### Screening of crystals of the CsCl type that contain gold by mean nearest-neighbour distance

Which of 11 crystals of the CsCl type that contain gold has a mean nearest-neighbour distance of 2.9980 Å, within 0.0100 Å? The mean nearest-neighbour distance is calculated for one candidate at a time, with r2SCAN in the unnamed plane-wave code. Known mean atomic mass of each candidate:

```
candidate  mean atomic mass (u)
LiAu                     101.95
YAu                      142.94
CdAu                     154.69
MgAu                     110.64
MnAu                     125.95
InAu                     155.89
LuAu                     185.97
AlAu                     111.98
AuSn                     157.84
AuPd                     151.69
ZnAu                     131.18
```

The search relies on earlier results for crystals of the CsCl type that contain gold. In these, the mean nearest-neighbour distance is mostly larger where the mean atomic mass is higher. First: AuSn. Result: 3.0467 Å. That is too high. Next comes a crystal with a lower mean atomic mass: AuPd, at 151.69 u. It gives 2.7656 Å. A straight line through the last two results puts the target at a mean atomic mass of about 156.77 u. InAu comes nearest among those left, at 155.89 u. It gives 2.9938 Å. This is the crystal that was looked for. The search ends here.